Of 16 crystals that contain tin, we looked for one with a band gap of 0.41 eV to within 0.10 eV, calculating the band gap with PBE in CP2K for one candidate at a time. All structures had first been relaxed with r2SCAN.

Each candidate's mean atomic mass, known beforehand, is listed here.

| candidate | structure | mean atomic mass (u) |
|---|---|---|
| HfSn2Pb3S9 | Cmmm | 88.40 |
| KLaSn2O6 | P4/mmm | 51.14 |
| SnO2 | Pbcn | 50.24 |
| Hf2Sn2S5O3 | Cm | 66.89 |
| Hf4SiGeSn2O16 | P-4m2 | 54.50 |
| SnSiO3 | P2/c | 38.96 |
| Pt2SiSn | Pmn2_1 | 134.24 |
| SiGeSn2O8 | P2/m | 38.84 |
| BaTi2SnO6 | Amm2 | 44.78 |
| Si2Ge2SnC | I-4m2 | 55.36 |
| MgSiSnO5 | Amm2 | 31.39 |
| NaLaSn2O6 | I-42m | 49.53 |
| Ba2TiSnO6 | Fm-3m | 53.72 |
| Sr2ZrSnO6 | Fm-3m | 48.12 |
| Pt3Sn | Cu3Au type | 175.99 |
| HfRhSn | P-62m | 133.37 |

In earlier results for crystals that contain tin, the band gap was mostly smaller when the mean atomic mass was higher. The candidates were chosen with this in mind.

First, SnO2 was calculated and gave 1.28 eV.

To bring the value down, we picked HfSn2Pb3S9, with a higher mean atomic mass of 88.40 u, and obtained 0.00 eV.

The linear estimate pointed to a mean atomic mass of about 76.18 u. Among the remaining candidates, Hf2Sn2S5O3 was nearest with 66.89 u, and it gave 0.38 eV.

It met the target of 0.41 eV, so no further crystals were examined.